To establish the strain along [0001] under uniaxial stress that gives AlCo2Ag2As (P3m1) a volume per atom of 15.768 Å³ (tolerance 0.020 Å³), a series of PBE calculations was performed with GPAW 26.7.0. Runs are available at 0, +1.5, +3 and +4.5 % and at no other settings.

The search started at +3 %, where the value obtained was 15.637 Å³. It is known that stretching a crystal usually gives it more volume. With the current value too low, the search moved to +4.5 %, where the result was 15.758 Å³. With this value inside the tolerance, the search was concluded.